The task is to find, among 11 crystals of space group P6_3/mmc, one whose elastic constant C11 equals 146.67 GPa within 10.00 GPa. Each candidate is calculated in turn with UPET 0.3.1 at the PET-MAD-S 1.6 level.

Values of the mean nearest-neighbour distance are available for all candidates from earlier calculations. They are set out in the following table.

| candidate | mean nearest-neighbour distance (Å) |
|---|---|
| SrPdP | 2.6865 |
| LiBeAs | 2.4149 |
| RuWN2 | 2.1433 |
| NaAuAs | 2.7559 |
| Li2MgSn | 2.8112 |
| Zr2RuN | 2.4157 |
| Ti2Al3C4 | 2.0424 |
| Cs2S | 3.5381 |
| NaIn2 | 3.0263 |
| ThCd3 | 3.1498 |
| Zr2TiN | 2.4807 |

Earlier results for crystals of space group P6_3/mmc show that a larger mean nearest-neighbour distance mostly goes with a lower elastic constant C11. This is used to guide the choice of candidates. The first crystal calculated is Cs2S, with an elastic constant C11 of 34.30 GPa. Since the result is too low, a smaller mean nearest-neighbour distance is required. The candidate ThCd3 (3.1498 Å) gives 7.43 GPa. The result for ThCd3 moved away from the target, contrary to the rule of thumb, so the mean nearest-neighbour distance is evidently not the only factor. The search is continued. As the value lies below the target, SrPdP is selected, having a smaller mean nearest-neighbour distance of 2.6865 Å. It gives 142.55 GPa. This crystal is accordingly taken as the one that was looked for, and no further crystals are examined.